# Biaxial strain in the (110) plane and the strain normal to the plane of Cd2SiSnP4 (I-4)

Sought here is the biaxial strain in the (110) plane at which Cd2SiSnP4 (I-4) attains a strain normal to the plane of 2.1 %, within 0.2 %, as calculated with PBEsol in VASP. Calculations can only be run at -2.4, -1.2, +1.2 and +2.4 %.

The search begins at +1.2 %, which gives -0.9 %. So far the value is too low. Since a crystal that is stretched in a plane usually gets thinner across it, the next setting lies on the side that corrects this, and -2.4 % gives 2.0 %. Since the result falls within the tolerance of the target, the search ends.